This search asks which of 8 crystals of two elements reaches a degree of spin polarisation near the Fermi level of 45.7 %, within 0.8 %. We use PBEsol in SIESTA 5.4.2 and calculate one candidate at a time. Keep in mind that a different method, r2SCAN, was used to relax the crystal structures before these calculations were done. To guide the search, we can use the mean atomic mass of each candidate, which is already known and given in the table.

\begin{tabular}{lr}
\hline
candidate & mean atomic mass (u) \\
\hline
NiCu9 (P-6m2) & 63.1 \\
FeNi3 (Cu3Au type) & 58.0 \\
Mn3Ge (Cu3Au type) & 59.4 \\
VAg3 (Cu3Au type) & 93.6 \\
InFe (P6/mmm) & 85.3 \\
FeSb (P6/mmm) & 88.8 \\
Fe9Ni (P-6m2) & 56.1 \\
CoCu7 (P-6m2) & 63.0 \\
\hline
\end{tabular}

Earlier results for crystals of two elements show that those with a higher mean atomic mass mostly have a lower degree of spin polarisation near the Fermi level. We used this to guide our choice of candidates.

First we calculate CoCu7, which gives 52.3 %.

That lies above the target, so we move to InFe, which has a higher mean atomic mass of 85.3 u. The calculation gives 46.3 %.

That matches the target of 45.7 %, and so this crystal is the one sought. The search took two runs in total.